## Crystals that contain hafnium: selection by band gap

Calculations with PBE in CP2K are made for one candidate at a time to find which of 11 crystals that contain hafnium has a band gap of 1.766 eV to within 0.100 eV.

For guidance, the mean atomic mass of each candidate is known and tabulated here.

```
candidate   structure  mean atomic mass (u)
Y4ZrHfO10        Amm2                 49.08
Hf3Ti2N5         Immm                 70.12
Hf2VAlO8          I-4                 46.91
Sr3HfSnO7        I4mm                 56.00
Hf3Ta9In10       C2/m                150.56
Hf5Te4           I4/m                155.87
KLuHf2Se6        Amm2                104.49
CaHfS3            R32                 62.95
ZrHf2MoC4        C2/m                 74.02
CsHf2InO6      P4/mmm                 70.07
HfTiS4       I4_1/amd                 59.10
```

In earlier results for crystals that contain hafnium, mean atomic masses and band gaps mostly moved in opposite directions: a higher mean atomic mass, a smaller band gap. This trend guides the selection here.

The first candidate is Hf3Ta9In10. Its band gap comes out as 0.000 eV.

Since the result is below target, ZrHf2MoC4 is chosen for its lower mean atomic mass of 74.02 u. It gives 0.000 eV.

Too low. Moving to a lower mean atomic mass, Hf2VAlO8 (46.91 u) is calculated and yields 1.686 eV.

That matches the target of 1.766 eV, so this crystal is the one sought. The search is complete after three runs.